### Searching crystals that contain osmium for a target formation energy

The task is to pick out, from 8 crystals that contain osmium, one with a formation energy of 0.3451 eV/atom within 0.0200 eV/atom. The candidates are calculated singly with AM05 in VASP.

The table gives the known mean atomic mass of each candidate.

```
candidate    structure  mean atomic mass (u)
Ru3OsGeSn3          P1                 115.3
V6OsGe            Pm-3                  71.1
In3Os         P4_2/mnm                 133.7
Al3GaOs2            C2                  88.5
Os4GeSn3            R3                 148.7
In12FeOs3         Amm2                 125.3
Ru2Os2GeSn3         P1                 126.4
RuOs3GeSn3          P1                 137.6
```

In earlier results for crystals that contain osmium, those with a higher mean atomic mass have tended to show a higher formation energy, and we use that to choose the next candidate.

The first candidate is In12FeOs3, and it gives 0.0314 eV/atom. To bring the value up to the target, we chose a crystal with a higher mean atomic mass, namely Os4GeSn3 at 148.7 u. The result is 0.3317 eV/atom. With that, we have found the crystal we wanted, and no further candidates need checking.